The target is a mean nearest-neighbour distance of 2.404 Å for Al2AsP (R3m), within 0.001 Å, and the setting to be found is the biaxial strain in the (0001) plane. All runs use PET-MAD-S 1.6 in UPET 0.3.1. Calculations can be run only at the following settings: -1, 0, +1 and +2 %.

At 0 %, the first calculation gives 2.396 Å. So far the result is too low. It is known that stretching a crystal usually moves its atoms apart, and this points to +2 % as the next setting. That run gives 2.413 Å. From the last two runs, a linear estimate places the target near +0.9 %. The run at +1 %, the nearest available setting, gives 2.405 Å. This meets the tolerance, and no further runs are needed.